The task: find the pressure at which Co2NiPtSi4 (Pm) has a lattice parameter c of 5.735 Å, within 0.003 Å. We calculate with PBEsol in VASP 6.6.1. We treat the settings as a discrete list: 0, 1.5, 3, 4.5 and 6 GPa. A run at any value outside this list is not possible.

We start with 3 GPa and obtain 5.762 Å.

So far the result is too high. We know that pressure usually shortens the lattice parameters. This points us to 6 GPa, and the run there gives 5.737 Å.

This is within the tolerance, so the search stops here.